Using UPET and PET-OMat-S, we sought the biaxial strain in the (001) plane at which the mean nearest-neighbour distance of NiPt2IrSi4 (Pm) comes to 2.386 Å, with a tolerance of 0.001 Å. The calculations are limited to -4.5, -3, -1.5 and 0 %.

The first run, at 0 %, gives 2.394 Å. −3 % is run next, because the value is too high and stretching a crystal usually moves its atoms apart. It gives 2.380 Å.

A linear estimate from the last two runs puts the target at about −1.7 %, so we run the closest setting, −1.5 %, and get 2.387 Å. That is within tolerance, so no further run is needed. The search took three runs.